Which share of S replaced by Se gives ReWS4 (single layer) the wanted mean nearest-neighbour distance

For ReWS4 (single layer), the share of S replaced by Se is varied until the mean nearest-neighbour distance comes within 0.0060 Å of 2.4295 Å. All runs use r2SCAN in VASP. Calculations can be run at 0, 25, 50, 75 and 100 % and at no other settings.

At 100 %, the first result is 2.5129 Å. The first run sat at the edge of the available settings. It came out too high. Settings on only one side are left to try. The run with 50 % gives 2.4287 Å. This is within the tolerance of the target. The search ends. The setting for exactly 2.4295 Å is about 50.5 %, by interpolation between runs.